A search over the biaxial strain in the (0001) plane for a target volume per atom of BeTe (wurtzite)

At which biaxial strain in the (0001) plane does BeTe (wurtzite) attain a volume per atom of 22.602 Å³ within 0.040 Å³? I address this question with vdW-DF-cx in SIESTA. I could only run calculations at -1.5, -0.75, 0, +0.75 and +1.5 %, so the answer is restricted to these settings.

I begin at +1.5 %, where I find 22.833 Å³. At this point my result was too high. It is known that stretching a crystal usually gives it more volume, so the next setting I chose was +0.75 %, and it yielded 22.607 Å³. The result agrees with 22.602 Å³ within the tolerance, which concluded the search. In total I made two runs.